This entry searches for the biaxial strain in the (0001) plane at which the density of TiWSiC (R3m) is 8.50 g/cm³, allowing 0.02 g/cm³. PET-MAD-S 1.6 calculations in UPET 0.3.1 supply the values. The setup allows runs at -2.4, -1.2, 0, +1.2 and +2.4 %, with no settings in between or beyond these.

Starting at 0 %, the calculation gives 8.76 g/cm³. The value so far is too high. Since stretching a crystal usually lowers its density, the next run moves to +2.4 %, which gives 8.51 g/cm³. That is close enough to the target of 8.50 g/cm³, and the search stops after two runs.